At which biaxial strain in the (100) plane does the density of SiGe3 (P-4m2) reach 4.772 g/cm³, within 0.010 g/cm³? We answer this with r2SCAN calculations in the unnamed code. Keep in mind that runs are possible only at -3, -2, -1 and 0 %.

The first run, at 0 %, gives 4.633 g/cm³.

So far the result is too low. We know that stretching a crystal usually lowers its density, and this tells us which side to move to. The next setting is -2 %, and it gives 4.779 g/cm³. This matches the target of 4.772 g/cm³ within the tolerance, so the search stops after two runs.